## Share of Ge replaced by Si as a control on the mean nearest-neighbour distance of Ge (R-3)

I now ask what share of Ge replaced by Si brings the mean nearest-neighbour distance of Ge (R-3) to 2.3747 Å, allowing a tolerance of 0.0020 Å. To find out, I carried out a series of PBE calculations in GPAW. The available data are limited to the settings 0, 12.5, 50, 87.5 and 100 %.

I started the search at 100 %, where the value comes out as 2.3693 Å. I began at one end of the range of settings, and the result there was too low. All remaining candidates lie on the opposite side, so the second run uses 87.5 %. It gives 2.3755 Å. With this result inside the tolerance, no further runs are needed. The search took two runs. If I interpolate between the runs, the value 2.3747 Å itself corresponds to about 89.1 %.